## Which of the point defects in crystals that contain barium has the desired defect formation energy

The target is a defect formation energy of 4.322 eV, with a tolerance of 0.200 eV, and the candidates are 10 point defects in crystals that contain barium. Their defect formation energy is calculated one by one with r2SCAN+rVV10 in the unnamed plane-wave code.

The outward shift of the neighbours of each candidate, known from earlier calculations, is listed in the table below.

\begin{tabular}{lrrr}
\hline
candidate & crystal structure & defect & mean outward shift of neighbours (Å) \\
\hline
Ba2HfTiO6 & Fm-3m & Hf-on-Ti antisite, cell of 40 atoms & 0.06 \\
Ba3Nb2ZnO9 & P-3m1 & O vacancy (next to 1 Nb and 1 Zn), cell of 29 atoms & -0.26 \\
BaAg2O2 & I4\_1/amd & Ag vacancy, cell of 29 atoms & 0.18 \\
BaTi2PbO6 & Imm2 & Ti vacancy, cell of 29 atoms & 0.24 \\
Ba3SrMo4O16 & P1 & O vacancy (site 16 of 16), cell of 23 atoms & 0.07 \\
BaAlGeF & P4/nmm & F vacancy, cell of 31 atoms & 0.16 \\
BaO2 & Pnma & O vacancy (site 1 of 2), cell of 23 atoms & -1.09 \\
BaSnP2O8 & C2/m & O vacancy (site 2 of 3), cell of 35 atoms & -0.25 \\
BaS2 & C2/c & S vacancy, cell of 23 atoms & -0.63 \\
BaSi2 & CdI2 type & Ba-on-Si antisite, cell of 54 atoms & 0.19 \\
\hline
\end{tabular}

Earlier results suggest a useful rule for point defects in crystals that contain barium: where the outward shift of the neighbours is larger, the defect formation energy is mostly higher as well. The search followed this rule in choosing candidates.

Starting with the Hf-on-Ti antisite in Ba2HfTiO6, the calculated defect formation energy is -0.877 eV.

Since the result lies below the target, the next candidate should have a larger outward shift of the neighbours. This is the Ba-on-Si antisite in BaSi2, with 0.19 Å, and its calculation gives 4.356 eV.

This crystal is therefore the one that was sought, found after two runs.